### Searching films that contain magnesium for a given ionisation energy

We search 11 films that contain magnesium for an ionisation energy of 3.13 eV, within 0.10 eV. The calculations use PBE in CP2K 2026.2. One candidate is done at a time. Structures: relaxed first with r2SCAN, a separate method.

The table lists the band gap of each candidate. The values come from earlier calculations.

| candidate | crystal structure | film | band gap (eV) |
|---|---|---|---|
| MgCdHg3S5(100) | Imm2 | 4.1 Å | 1.61 |
| MgTi2O5(001) | Cmcm | 10.0 Å | 2.21 |
| CaMg2Sb2(10-11) | P-3m1 | 10.6 Å | 1.11 |
| MgTiO3(001) | C2/m | 6.4 Å | 3.07 |
| MgZnSe2(11-20) | P3m1 | 10.4 Å | 2.29 |
| MgSe(110) | zinc blende | 4.2 Å | 3.12 |
| LiMgAs(110) | half-Heusler | 8.8 Å | 1.52 |
| MgSiN2(11-20) | R-3m | 7.1 Å | 1.36 |
| MgC2(001) | I4/mmm | 16.9 Å | 2.06 |
| KMgBi(100) | P4/nmm | 4.9 Å | 0.78 |
| MgCd2S3(010) | Imm2 | 18.4 Å | 1.91 |

Among films that contain magnesium, earlier results link the two properties. When the band gap is larger, the ionisation energy is mostly higher. The choice follows this.

1. First candidate: CaMg2Sb2(10-11), giving 4.96 eV.
2. The result is above the target. So the next pick is KMgBi(100), with a smaller band gap of 0.78 eV. It gives 3.06 eV.

The result is within the tolerance. The search ends with this crystal.